Target product of resistivity and mean free path for ScS (rock salt): search over strain along [110] under uniaxial stress

For ScS (rock salt), the strain along [110] under uniaxial stress giving a product of resistivity and mean free path of 8.714 ×10⁻¹⁶ Ω m² within 0.010 ×10⁻¹⁶ Ω m² is located by calculations with PBEsol in the unnamed plane-wave code. Calculations are available only at the following settings: 0, +0.75, +1.5 and +2.25 %.

At 0 %, the first run yields 8.462 ×10⁻¹⁶ Ω m². The first run used the extreme setting at one end of the available range, and its value was already too low. Only settings on one side of it could therefore raise the value, and the next run used +0.75 %, which gave 8.556 ×10⁻¹⁶ Ω m².

A straight line through the last two runs reaches the target at about +2.01 %. The nearest available setting is +2.25 %, which gives 8.710 ×10⁻¹⁶ Ω m². This is within the tolerance, and the search was stopped after three runs.